Candidates for a given lattice parameter a among crystals with the zinc-blende structure that contain germanium

Among 9 crystals with the zinc-blende structure that contain germanium, a crystal with a lattice parameter a of 5.68 Å, within 0.02 Å, is sought. Candidates are calculated one after the other with LDA in GPAW.

The table below lists the known mean atomic mass of each candidate.

```
candidate  mean atomic mass (u)
GaGe                      71.18
InGe                      93.72
TiGe                      60.25
GeS                       52.34
SiGe                      50.36
PtGe                     133.86
GePb                     139.91
GeC                       42.32
GeSn                      95.67
```

For crystals with the zinc-blende structure that contain germanium, it is known from earlier results that a higher mean atomic mass mostly goes with a larger lattice parameter a. Candidates are chosen with this in mind. A first calculation was made for SiGe, giving 5.51 Å. To bring the result up, a candidate with a higher mean atomic mass is needed. The next calculation is for TiGe, with a mean atomic mass of 60.25 u, and gives 5.69 Å. Since this crystal meets the target, it is taken as the result of the search, which required two runs.